A crystal with a density of 8.0 g/cm³, within 0.1 g/cm³, was searched for among 8 crystals that contain copper. To this end, the density was computed with VASP, using SCAN, for one candidate at a time. Values of the mean atomic mass, available for all candidates beforehand, are collected below.

```
candidate           mean atomic mass (u)
CuScO2 (R-3m)                       35.1
TlCu2Te2 (I4/mmm)                  117.3
AlCu3 (Cu3Au type)                  54.4
CaCu5 (P6/mmm)                      59.6
InCuSe2 (P-4m2)                     84.1
NbCu3Se4 (P-43m)                    74.9
CuSn (NiAs type)                    91.1
InCuO2 (P6_3/mmc)                   52.6
```

The choice of the next candidate was based on earlier results for crystals that contain copper, according to which a higher mean atomic mass is mostly accompanied by a higher density. For InCuSe2, the first candidate, the density was calculated as 5.7 g/cm³. This result is too low, so a crystal with a higher mean atomic mass was chosen next: TlCu2Te2, whose mean atomic mass is 117.3 u. It gave 8.0 g/cm³. This crystal matches the target of 8.0 g/cm³ within the tolerance and was accordingly taken as the result of the search.